Which of 8 crystals of space group C2/m that contain iridium has a longitudinal speed of sound of 5.640 km/s, within 0.060 km/s? Candidates were calculated one at a time with MACE-MPA-0 in MACE 0.3.16. Each candidate's mean atomic mass, known beforehand, is given in the table below.

```
candidate    mean atomic mass (u)
Ti2Co3PtIr2                106.51
Co3Ir2Si10                  56.14
Fe4NiPtIr2                 107.70
Co2NiIrSi8                  49.45
Pd2RhIr                    126.99
CoIr                       125.58
V3IrO8                      39.42
IrRu3O8                     51.95
```

Among crystals of space group C2/m that contain iridium, earlier results had shown that the longitudinal speed of sound was mostly lower where the mean atomic mass was higher. The candidates were picked with this in mind.

For Co2NiIrSi8, the first candidate, the longitudinal speed of sound came out as 6.421 km/s.

This was too high, so a crystal with a higher mean atomic mass came next: Fe4NiPtIr2, whose mean atomic mass was 107.70 u. It gave 4.825 km/s.

This was too low, so a crystal with a lower mean atomic mass came next: Co3Ir2Si10, whose mean atomic mass was 56.14 u. It gave 5.954 km/s.

Since the value exceeded the target, Ti2Co3PtIr2, with its higher mean atomic mass of 106.51 u, was taken next, giving 5.531 km/s.

The search ended without a match. From the results so far and the rule that guided the search, the wanted crystal was expected to have a mean atomic mass between 56.14 u and 106.51 u, but none of the untried candidates fell in that range. The closest result was that of Ti2Co3PtIr2, at 5.531 km/s.